Task: find the strain along [001] under uniaxial stress at which K2O (antifluorite) has a maximum zone-centre phonon frequency without LO shift of 202.06 cm⁻¹ (tolerance 0.50 cm⁻¹). Calculations are run with PBEsol in VASP 6.6.1. Runs are possible only at the following settings: -1.6, -0.8, 0, +0.8 and +1.6 %.

Run 1, at 0 %: 205.97 cm⁻¹. Too high, but one run does not show which way to go. At −0.8 %, 208.79 cm⁻¹ is obtained. A straight line through the last two runs reaches the target at about +1.11 %. The nearest available setting, +0.8 %, gives 203.52 cm⁻¹. By a straight line through the two latest results, the target lies at about +1.24 %. The run at +1.6 %, nearest to it, gives 200.93 cm⁻¹. Neither +0.8 % nor +1.6 % gives a result within the tolerance, although the target of 202.06 cm⁻¹ lies between their results and no setting exists between the two. Closest result: 200.93 cm⁻¹, for +1.6 %. The target would be reached at about +1.25 % on a straight line between the two results.